This section follows a search for the share of W replaced by Re that gives W3MoO12 (P4mm) a density of 6.265 g/cm³, within 0.020 g/cm³, the density being calculated with PBEsol in GPAW 26.7.0. It should be kept in mind that the available settings are restricted to 0, 33.3, 66.7 and 100 %, and no calculation can be performed between or beyond them.

We begin at 66.7 %, where the calculation gives 6.538 g/cm³. As the result is too high and one run is not enough to tell the direction, we try 100 % next, which gives 6.651 g/cm³. Since the last change took the result further from the target, the next setting, 33.3 %, lies on the opposite side. It yields 6.384 g/cm³. A straight line through the last two runs reaches the target at about 4 %. The nearest available setting is 0 %, which gives 6.266 g/cm³. That meets the target. The setting sought is 0 %, with a result of 6.266 g/cm³, found in four runs.